It was to be found at which biaxial strain in the (10-10) plane the in-plane stress of GaS (R-3m) comes to -0.61 GPa, within 0.20 GPa. For this, calculations were run with HSE06+D3 in VASP. No runs can be made at settings other than -2, -1, +1 and +2 %.

A first run was made at +2 % and gave 1.53 GPa. So far the value is too high. The next setting, -1 %, was picked on the side indicated by the fact that more stretching needs more tensile stress, and it gave -0.56 GPa. This lies within the tolerance, and the search was stopped after two runs.